Here the task is to pick, out of 10 crystals of space group P-6 that contain nitrogen, one whose maximum zone-centre phonon frequency without LO shift is 649 cm⁻¹, within 10 cm⁻¹. Each candidate is run separately with PET-OMat-S in UPET. The table below lists the bulk modulus of each candidate, as known from earlier calculations.

| candidate | bulk modulus (GPa) |
|---|---|
| HfMoN2 | 273.8 |
| HfCrN2 | 227.3 |
| NbMoN2 | 295.6 |
| HfWN2 | 282.5 |
| ZrCrN2 | 199.8 |
| V3In3N8 | 105.5 |
| Ta2CrN3 | 275.3 |
| TaMoN2 | 323.0 |
| Sc3V3N8 | 124.6 |
| Ti3Si3N8 | 179.9 |

Earlier results for crystals of space group P-6 that contain nitrogen show that those with a higher bulk modulus mostly have a lower maximum zone-centre phonon frequency without LO shift, which helps guide the choice.

1. A first run on HfWN2 yields 678 cm⁻¹.
2. Since the result is above the target, I picked NbMoN2, with a higher bulk modulus of 295.6 GPa, and got 655 cm⁻¹.

With that, the search is over, since this crystal meets the target within tolerance.